Screening films that contain indium for a target electron affinity

Among 15 films that contain indium, one with an electron affinity of 3.915 eV (tolerance 0.060 eV) is sought. The electron affinity is calculated candidate by candidate using HSEsol in VASP. All structures used here had previously been relaxed with PBEsol.

Earlier calculations give the following band gap for the candidates:

| candidate | crystal structure | film | band gap (eV) |
|---|---|---|---|
| AlGaInAs3(11-20) | P3m1 | 6.2 Å | 0.9 |
| ScInSeS(11-20) | – | 7 Å, Se at the surface | 1.7 |
| YScIn2N4(11-20) | R-3m | 8.3 Å | 0.9 |
| ScInS2(11-20) | – | 7 Å, S at the surface | 1.4 |
| GaInAs2(100) | Pmn2_1 | 6.2 Å | 0.9 |
| Ga2In2AsPN2(11-20) | – | 7 Å, P at the surface | 0.4 |
| ScInCu2O4(010) | C2/m | 8.1 Å | 2.0 |
| In4AsPN2(100) | – | 8 Å, As at the surface | 1.6 |
| RbK2In3Te6(101) | – | 8 Å, K at the surface | 2.1 |
| InTe(010) | C2/m | 8.8 Å | 1.0 |
| In3Sb2As(10-10) | – | 12 Å, As at the surface | 1.1 |
| Al2InAsP2(11-20) | P3m1 | 6.0 Å | 1.1 |
| AlInSbAs(11-20) | R3m | 6.5 Å | 0.7 |
| GaInS2(100) | Pmn2_1 | 7.6 Å | 1.8 |
| GaInP2(100) | Pmn2_1 | 6.0 Å | 1.8 |

Candidates are picked using a trend seen in earlier results for films that contain indium, where a larger band gap mostly goes with a smaller electron affinity.

The search starts with AlInSbAs(11-20), which gives 4.655 eV.

As the result is too high, the search moves to a larger band gap, choosing ScInS2(11-20) (1.4 eV). This gives 3.894 eV.

This crystal is therefore the one that was looked for, and no further candidates need checking.